Calculations with PBE in VASP were run to find the biaxial strain in the (0001) plane that brought the mean nearest-neighbour distance of Mn3Co3S8 (R-3m) to 2.190 Å within 0.002 Å. Runs were restricted to -1.2, 0, +1.2 and +2.4 %.

The first run, at 0 %, gave 2.202 Å.

The last result was too high. The next setting, −1.2 %, was chosen on the side indicated by the fact that stretching a crystal usually moves its atoms apart. It gave 2.190 Å.

The result met the target of 2.190 Å within the tolerance, so no further runs were made.